I ask at which share of Se replaced by Te the lattice parameter a of InAgSe2 (R-3m) reaches 6.92 Å, within 0.02 Å, and answer this with PBEsol calculations in VASP 6.6.1. Only the settings 0, 16.7, 50, 83.3 and 100 % could be computed, so the answer has to be chosen from among them.

A first calculation at 0 % results in 6.83 Å. I began at an extreme of the setting range and obtained a value below the target. That left settings on one side only, and I continued with 50 %, which yielded 7.08 Å. The last two runs, joined by a straight line, put the target at roughly 18 %. At 16.7 %, the nearest available setting, I find 6.91 Å. This matches the target of 6.92 Å within the tolerance, so I stopped the search after three runs.